**The band gap of Zr3HfO8 (Amm2) as a function of strain along [001] under uniaxial stress**

For Zr3HfO8 (Amm2), we seek the strain along [001] under uniaxial stress at which the band gap comes to 3.65 eV within 0.02 eV, using PBE calculations in VASP. Calculations are available only at -4.5, -3, -1.5 and 0 %, so the answer must be chosen from these settings.

The search begins at 0 % with a value of 4.12 eV.

The opening run, at the outermost setting, returned a value that is too high. The remaining candidates all lie on one side of it, so −3 % follows, with a result of 3.83 eV.

From a linear estimate based on the last two runs, the target should lie near −4.9 %. The run at −4.5 %, the nearest available setting, gives 3.64 eV.

The target of 3.65 eV is thereby reached within the tolerance, after three runs in total.